## Searching among crystals that contain sulfur for a chosen density

Among 16 crystals that contain sulfur, I looked for one with a density of 7.7 g/cm³ within 0.2 g/cm³, calculating the density with SCAN+rVV10 in VASP for one candidate at a time. The table below gives the known mean atomic mass of every candidate.

| candidate | structure | mean atomic mass (u) |
|---|---|---|
| GaInS3 | Cmc2_1 | 56 |
| TiS3 | P2_1/m | 36 |
| ZnS | zinc blende | 49 |
| GaBiSO6 | P312 | 45 |
| PbS | rock salt | 120 |
| AsS | rock salt | 53 |
| In2Bi2Te5S | Pm | 132 |
| AgGaS2 | P3m1 | 60 |
| Sn2SeS | R-3m | 87 |
| Bi4Te4SeS | P2/m | 146 |
| Ga2S3 | Cc | 47 |
| AgGaS2 | I-42d | 60 |
| Mg4TeS3 | Cm | 40 |
| InBiS3 | R3m | 84 |
| CuAu2PS4 | I-4 | 77 |
| SrMnSO6 | P312 | 30 |

Within crystals that contain sulfur, earlier calculations show that the density mostly rises together with the mean atomic mass, such that a higher mean atomic mass means a higher density. The search followed this trend.

The search opened with InBiS3, which yielded 5.8 g/cm³. With the result too low, I selected In2Bi2Te5S, which has a higher mean atomic mass of 132 u. It yielded 7.0 g/cm³. The value falls short of the target. I therefore chose a candidate with a higher mean atomic mass, namely Bi4Te4SeS (146 u), and obtained 7.5 g/cm³. This agrees with 7.7 g/cm³ within the tolerance, so no further candidates needed to be examined.